We seek the pressure that brings the mean nearest-neighbour distance of MnCo2 (CdI2 type) to 2.3849 Å. The tolerance is 0.0009 Å. Calculations use PET-OMAD-S in UPET 0.3.1. Calculations are available only at 0, 2.5, 5 and 7.5 GPa.

The first run, at 0 GPa, gives 2.3973 Å. The value so far is too high. Since pressure usually brings the atoms closer together, the next run uses 5 GPa. It gives 2.3853 Å. The tolerance is met, and the search ends here.